At what biaxial strain in the (001) plane does the density of Mn2WSn (Heusler) reach 11.951 g/cm³, within 0.030 g/cm³? Calculations with PBE in VASP 6.6.1 answer the question. Runs were possible at a fixed set of values, namely 0, +1.2, +2.4 and +3.6 %.

The first run, at +2.4 %, gives 11.770 g/cm³. So far the value is too low. Physics tells us that stretching a crystal usually lowers its density. That points the search toward 0 %. The run there gives 12.113 g/cm³. Drawing a straight line through the last two results points to about +1.1 %. The closest setting we can use is +1.2 %. It gives 11.943 g/cm³. It lies within the tolerance of the target. No further run is needed.